## Selecting from crystals of space group P-43m by mean nearest-neighbour distance

Target mean nearest-neighbour distance 2.76 Å, tolerance 0.03 Å, among 10 crystals of space group P-43m. Calculations one candidate at a time, r2SCAN in the unnamed code. The mean atomic mass is already known for each candidate:

| candidate | mean atomic mass (u) |
|---|---|
| LaGd3Pt4Bi4 | 185.58 |
| Ga4Sb3P | 84.39 |
| Zn3CdO4 | 46.57 |
| Hg4Te3Se | 158.02 |
| Al4Sb3P | 63.02 |
| B4Sb3P | 54.94 |
| AlB3As4 | 44.89 |
| GePb4C3 | 117.18 |
| BeCu3Te4 | 88.76 |
| Al3BP4 | 26.96 |

Among crystals of space group P-43m, those with a higher mean atomic mass have mostly had a larger mean nearest-neighbour distance in earlier results. The choice follows this trend. The first candidate, LaGd3Pt4Bi4, gives 2.92 Å. The result is too high. The next candidate is Hg4Te3Se, with a lower mean atomic mass of 158.02 u. It gives 2.76 Å. This crystal meets the target within tolerance, found after two runs. End of search.